The question here is which of the 11 crystals of three elements comes to a band gap of 1.86 eV, to within 0.10 eV. Calculations are done one candidate at a time, with PBE0@PBE in GPAW. The crystal structures had been relaxed beforehand with PBEsol, not with the method used for these calculations. The table below gives the known mean atomic mass for every candidate.

| candidate | mean atomic mass (u) |
|---|---|
| Mg2ZnO3 (P-3m1) | 27 |
| CaMg2Bi2 (P-3m1) | 101 |
| Na2HgO2 (I4/mmm) | 56 |
| TlAsI4 (Cmmm) | 131 |
| YTlS2 (R-3m) | 89 |
| CdSeO4 (Pmn2_1) | 43 |
| TaNO (C2/m) | 70 |
| Zr2GeO6 (Immm) | 39 |
| AgAuS (Cmcm) | 112 |
| Li8SeS3 (Pm-3m) | 19 |
| CsLiO (Cmcm) | 52 |

Earlier work on crystals of three elements suggests that their mean atomic masses and band gaps mostly move in opposite directions, a higher mean atomic mass going with a smaller band gap. That guided the selection here.

First candidate: TaNO, 4.23 eV. With the result too high, the next choice is AgAuS, which has a higher mean atomic mass (112 u). The calculation gives 1.87 eV. This crystal is therefore the one sought, and the search ends here.